Runs with PBE in FLEUR determine at which share of Fe replaced by Al the maximum atomic spin moment of FeCo (CsCl type) comes to 2.822 μB, within 0.002 μB. Runs are possible only at the following settings: 0, 25, 50 and 75 %.

First run at 50 %: 2.768 μB. The result lies below the target, and a single run gives no direction. The run at 25 % gives 2.821 μB. This is within the tolerance. The search is complete after two runs.